Calculations with SIESTA 5.4.2, using AM05, are performed candidate by candidate in order to find which of 11 crystals of space group P2/m has a formation energy of −2.527 eV/atom, within 0.090 eV/atom.

Previous calculations provide the mean nearest-neighbour distance for all of the candidates. These values are given below.

```
candidate   mean nearest-neighbour distance (Å)
TaMo3                                     2.727
TiMo7                                     2.699
LiAgF                                     2.116
TaPt2SnTe8                                2.765
NiMo3                                     2.594
NbMo3                                     2.728
AgW3                                      2.658
TaPt2WTe8                                 2.720
HfW2MoO8                                  1.978
ZrHfW2O8                                  2.006
PdPtTe2Se2                                2.592
```

Earlier results for crystals of space group P2/m show that those with a larger mean nearest-neighbour distance mostly have a higher formation energy, and this guides the choice of candidate.

We begin with TiMo7, which gives −0.076 eV/atom. To lower the result, a candidate with a smaller mean nearest-neighbour distance is needed, and ZrHfW2O8 (2.006 Å) is calculated next, giving −2.528 eV/atom. This crystal therefore meets the requirement, and the search is complete.